We look for a crystal with a minimum direct gap of 1.786 eV, give or take 0.080 eV, among 9 crystals of space group P3m1. The calculations use PBE in FLEUR and are done for one candidate at a time. Before these calculations, the structures were relaxed with a different method, PBEsol. The mean atomic mass is already known for every candidate, as listed below.

```
candidate   mean atomic mass (u)
CuAgCl2                    60.58
Ca2AsCl                    47.63
ScAl2N3                    23.49
SrHfCO                     73.53
Pb3TeSeS                  143.37
CdPb2Te2Se                143.50
Ga3As2P                    65.00
Al3AsP2                    36.30
CdSiCS                     46.14
```

Earlier calculations on crystals of space group P3m1 show that the minimum direct gap mostly decreases as the mean atomic mass increases. This rule, which we apply only to crystals of space group P3m1, guides the choice.

We start with Ga3As2P. The calculation gives 0.830 eV. The result is below the target. The next candidate should have a lower mean atomic mass, so we take Al3AsP2 (36.30 u) and obtain 2.415 eV. The linear estimate from the last two results is a mean atomic mass of about 47.69 u. We take Ca2AsCl, whose mean atomic mass of 47.63 u is nearest, and obtain 1.832 eV. This is the crystal we were looking for, so the search ends after three runs.